This search asks at which strain along [001] under uniaxial stress the effective hole mass of Ge2N2O (Cmc2_1) reaches 1.561 mₑ, within 0.020 mₑ. PBEsol calculations in GPAW answer it. A run is possible at -1.5, -1, -0.5 and 0 %, and at no setting in between or beyond.

We start at 0 % and obtain 1.469 mₑ.

A value that is too low at the outermost setting leaves only one direction open. The search therefore tries −1 % next and obtains 1.666 mₑ.

A straight line through the last two runs reaches the target at about −0.47 %. The nearest available setting is −0.5 %, which gives 1.549 mₑ.

The target, 1.561 mₑ, is reached within the tolerance, and the search stops.